Aim of these runs: find the strain along [0001] under uniaxial stress at which the mean nearest-neighbour distance of Si2GeC (P3m1) comes to 2.052 Å within 0.001 Å. Method: r2SCAN, program: the unnamed code. I can only run the calculations at -2.25, -1.5, -0.75 and 0 %.

Run 1, at 0 %, gives 2.054 Å. The last result is too high, and stretching a crystal usually moves its atoms apart. I therefore chose −0.75 % as the next setting. Result: 2.049 Å. Between −0.75 % and 0 % there is no further setting to try. Their results bracket 2.052 Å, but neither falls within the tolerance. I note 0 % as the closest, with 2.054 Å, and a linear estimate of about −0.30 % for where 2.052 Å would be reached.